One at a time, candidates from 10 crystals of space group P-43m that contain phosphorus are calculated with PBE in Quantum ESPRESSO, until one shows a formation energy of 0.24 eV/atom within 0.02 eV/atom.

The candidates and their known mean atomic mass are as follows:

<table>
<tr><th>candidate</th><th>mean atomic mass (u)</th></tr>
<tr><td>Ga4As3P</td><td>66.8</td></tr>
<tr><td>Mg3Zn3P4</td><td>39.3</td></tr>
<tr><td>Al4P3N</td><td>26.9</td></tr>
<tr><td>Zn3Cd3P4</td><td>65.7</td></tr>
<tr><td>Ga4P3N</td><td>48.2</td></tr>
<tr><td>Al3BP4</td><td>27.0</td></tr>
<tr><td>GaB3P4</td><td>28.3</td></tr>
<tr><td>Zn3Cu3P4</td><td>51.1</td></tr>
<tr><td>AlGa3P4</td><td>45.0</td></tr>
<tr><td>Zn3Hg3P4</td><td>92.2</td></tr>
</table>

The choice is guided by a trend seen in earlier results for crystals of space group P-43m that contain phosphorus: those with a higher mean atomic mass mostly show a higher formation energy. Starting with Al3BP4, the formation energy comes out at -0.42 eV/atom. That is too low, so a crystal with a higher mean atomic mass comes next: Ga4As3P, whose mean atomic mass is 66.8 u. It gives -0.36 eV/atom. Since the value is too low, the search turns to a higher mean atomic mass, choosing Zn3Hg3P4 (92.2 u). It gives 0.24 eV/atom. This crystal is the one that was looked for, so the search ends after three runs.